This section records a search for the pressure that brings the band gap of Na2TaNbO6 (Pmm2) to 1.97 eV, with a tolerance of 0.01 eV. All runs use WC in GPAW 26.7.0. All crystal structures were relaxed beforehand with r2SCAN. Calculations are available only at the following settings: 0, 3, 6, 9 and 12 GPa.

A first calculation at 9 GPa gives 2.02 eV. The value is too high. As a single run gives no direction, a second is made at 6 GPa, giving 1.99 eV. A linear estimate from the last two runs puts the target at about 4.0 GPa. The closest setting available is 3 GPa, and it gives 1.97 eV. This is within the tolerance, and the search ends after three runs.